Search among crystals of space group Cm that contain sulfur for a given minimum direct gap

Which of 14 crystals of space group Cm that contain sulfur has a minimum direct gap of 0.51 eV, within 0.10 eV? The minimum direct gap is calculated with HSE06 in VASP, one candidate at a time. Geometries: relaxed earlier with r2SCAN. The candidates are listed with their known mean atomic masses:

| candidate | mean atomic mass (u) |
|---|---|
| NaGaHg2Se3S | 95.4 |
| CaCu2SiSeS3 | 46.3 |
| Zr2Sn2SeS7 | 60.3 |
| Cd2TeS | 96.1 |
| Cd3SeS2 | 80.1 |
| Mg3SeS2 | 36.0 |
| Cd4TeSeS2 | 90.0 |
| TiSn3Se4S4 | 70.7 |
| GeBi2Te2S2 | 115.7 |
| Zr2Ti2SeS7 | 48.5 |
| Ge2Sb2Te4S | 103.5 |
| GaCuHg2Se3S | 100.4 |
| GeSb2Te2S2 | 90.8 |
| Mg4TeSeS2 | 46.0 |

Earlier results for crystals of space group Cm that contain sulfur show that those with a higher mean atomic mass mostly have a smaller minimum direct gap. This trend, which holds for crystals of space group Cm that contain sulfur, was used to guide the choice.

First run, Zr2Ti2SeS7: minimum direct gap 0.65 eV. Above target, hence a candidate with a higher mean atomic mass: Zr2Sn2SeS7 (mean atomic mass 60.3 u) gives 1.07 eV. Contrary to expectation, Zr2Sn2SeS7 lies further from the target. So the mean atomic mass alone does not decide the outcome, and the search goes on. To bring the value down, TiSn3Se4S4 is calculated (mean atomic mass 70.7 u, higher): 0.87 eV. Linear estimate: mean atomic mass about 89.4 u. The closest remaining candidate is Cd4TeSeS2, at 90.0 u. Result: 1.33 eV. The result for Cd4TeSeS2 moved away from the target, against the rule of thumb. The mean atomic mass is therefore not all that counts. The search is continued. To bring the value down, Ge2Sb2Te4S is calculated (mean atomic mass 103.5 u, higher): 0.65 eV. This is too high, so a crystal with a higher mean atomic mass is taken next: GeBi2Te2S2, with 115.7 u. It gives 0.58 eV. With this result the search ends, since this crystal is the one being looked for.